We search among 10 crystals of space group P1 for one with a band gap of 6.24 eV within 0.10 eV, computing one candidate at a time with HSE06@PBE in GPAW 26.7.0. Before these calculations, we relax the crystal structures with LDA. For each candidate we already know the mean atomic mass, given below:

```
candidate     mean atomic mass (u)
Li4Si3GeO10                     19
Mg3ZnTeSe3                      63
TaGaO4                          52
Y2AlGa2InN6                     45
Hf4SO7                          72
Mg5Zn3Te2Se6                    65
ZrHfW2O10                       57
Li4TeSeO6                       28
Mg3Zn5Te2Se6                    71
Li4SiGe3O10                     24
```

Among crystals of space group P1, a higher mean atomic mass has mostly gone together with a smaller band gap in earlier results, and the search makes use of this. The first candidate is Y2AlGa2InN6, and its band gap comes out as 3.53 eV. The result lies below the target. We move to a lower mean atomic mass and choose Li4Si3GeO10 (19 u), which yields 6.63 eV. From a linear estimate through the last two points, the target lies at a mean atomic mass of about 22 u. Li4SiGe3O10, at 24 u, comes closest and returns 5.76 eV. After three runs, we stop the search. Judging from the results and the rule that guides the search, the wanted crystal has a mean atomic mass between 19 u and 24 u. No remaining candidate has a mean atomic mass in this interval. Of the computed crystals, Li4Si3GeO10 comes closest, with 6.63 eV.